### On locating a prescribed minimum optical phonon frequency among crystals of space group P3m1 that contain bismuth

The following question is considered: which of 9 crystals of space group P3m1 that contain bismuth has a minimum optical phonon frequency of 28.6 cm⁻¹, within 1.0 cm⁻¹? The minimum optical phonon frequency is obtained with PBE in GPAW, one candidate after another. The volume per atom of each candidate is known from earlier calculations and is listed in the table below.

```
candidate,volume per atom (Å³)
AlGaBi2,33.28
AlBBiAs,22.46
Al3BiSbP,27.71
GaInBi2,36.54
AlBiAsP,28.41
AlInBiAs,30.99
Ga2BiAs,28.49
Na3Li3Bi2,26.46
Li3LaBiP,21.23
```

Among crystals of space group P3m1 that contain bismuth, earlier results indicate that the minimum optical phonon frequency is mostly lower where the volume per atom is larger. The candidates are selected with this in mind. The search begins with AlBiAsP, and its minimum optical phonon frequency is found to be 41.9 cm⁻¹. Since the value exceeds the target, a candidate with a larger volume per atom is chosen, namely AlGaBi2 (33.28 Å³). The calculation yields 27.9 cm⁻¹. With this, the crystal that was sought has been found.